At which pressure does the mean nearest-neighbour distance of Si3SnO8 (Fmm2) come to 1.646 Å, within 0.001 Å? We answer this with calculations using PBE in GPAW. Calculations were possible only at 0, 1, 2, 3 and 4 GPa.

Our first run is at 0 GPa, and it comes out at 1.650 Å.

The value so far is too high. Since pressure usually brings the atoms closer together, the next setting should lie on the side that corrects this, so we try 2 GPa, which gives 1.642 Å.

A linear estimate from the last two runs puts the target near 1.0 GPa, so we run at 1 GPa, the closest setting available, and get 1.646 Å.

Since the result now agrees with the target within the tolerance, no further runs are needed.